## Li2Al3AgO6 (C2/m): which biaxial strain in the (001) plane gave the mean nearest-neighbour distance we were after

We wanted to find the biaxial strain in the (001) plane at which Li2Al3AgO6 (C2/m) had a mean nearest-neighbour distance of 1.980 Å, give or take 0.001 Å. For that we ran PBE in VASP 6.6.1. Only the settings -2.4, -1.6, -0.8 and 0 % are admissible for the calculations.

We started at -0.8 % and got 1.997 Å. At this point the value was too high. We knew that stretching a crystal usually moves its atoms apart, so we moved to -2.4 %, which gave 1.980 Å. That landed within the tolerance, which ended the search.